# Which of the crystals of three elements has the wanted density?

The task is to find which of 13 crystals of three elements has a density of 4.9 g/cm³, within 0.2 g/cm³. For this, the density of one candidate after another is calculated with rev-vdW-DF2, using CP2K 2026.2.

The table below gives the known mean atomic mass of all candidates.

| candidate | mean atomic mass (u) |
|---|---|
| PtSn2Se6 (P-3m1) | 100.7 |
| GaAuCl4 (C2/m) | 68.1 |
| TaAsF (P3m1) | 91.6 |
| NbBiTe4 (P2_1/m) | 135.4 |
| RbLuO2 (R-3m) | 73.1 |
| BaMg2Bi2 (P-3m1) | 120.8 |
| TiSiC2 (P3m1) | 25.0 |
| Hg2ICl (I4mm) | 140.9 |
| GaCuS2 (I-42d) | 49.3 |
| WAsBr (Pm) | 112.9 |
| In3Cu5O4 (Cm) | 60.5 |
| Cd7Se5S2 (R3m) | 89.0 |
| PtWS4 (P-6m2) | 84.5 |

The choice of candidates can be guided by earlier results for crystals of three elements. In those, the density was mostly higher when the mean atomic mass was higher. First, Cd7Se5S2 is calculated, and a value of 5.2 g/cm³ is found. The result lies above the target. For this reason PtWS4 is taken next, as its mean atomic mass is lower (84.5 u). A value of 7.5 g/cm³ is obtained. For PtWS4, the result moved away from the target rather than towards it. It can be seen that mean atomic mass is not the only thing that matters. The search is therefore carried on. A lower mean atomic mass should bring the value down, so TiSiC2 is chosen, with 25.0 u. Its result is 3.5 g/cm³. By a linear estimate through the last two points, a mean atomic mass of about 45.8 u would be needed. Of the candidates not yet calculated, GaCuS2 comes nearest, at 49.3 u, and its result is 4.3 g/cm³. If a straight line is drawn through the last two results, the target is expected at a mean atomic mass of about 67.5 u. The closest candidate left is GaAuCl4 (68.1 u), for which 4.8 g/cm³ is obtained. The crystal that was sought has thus been found.